# Which of the crystals that contain lanthanum has the wanted formation energy

Among 9 crystals that contain lanthanum, one with a formation energy of −0.6451 eV/atom, within 0.1000 eV/atom, is sought. Calculations with MACE-MPA-0 in MACE are run one candidate at a time.

We start from known values of the mean nearest-neighbour distance. Earlier calculations give them for all candidates, as listed below.

| candidate | mean nearest-neighbour distance (Å) |
|---|---|
| LaCrSi (P4/nmm) | 2.70 |
| LaYAu2O4 (P-3m1) | 2.12 |
| CaLa2ZrO6 (P2_1/c) | 2.19 |
| La4Sn3 (I-43d) | 3.27 |
| La3Sb5O12 (I-43m) | 2.07 |
| LaSb2 (Cmce) | 3.09 |
| LaNi2SiSn (I4mm) | 2.54 |
| La2YGaO6 (R-3) | 2.12 |
| CaLa2TiO6 (R-3) | 2.09 |

We choose candidates using a trend in earlier results for crystals that contain lanthanum. In these, the formation energy is mostly higher when the mean nearest-neighbour distance is larger. The search begins with LaYAu2O4. Its formation energy is −2.3320 eV/atom. Since the value is too low, we move to a larger mean nearest-neighbour distance. The candidate is LaNi2SiSn (2.54 Å), which gives −0.6404 eV/atom. This crystal meets the target. The search took two runs.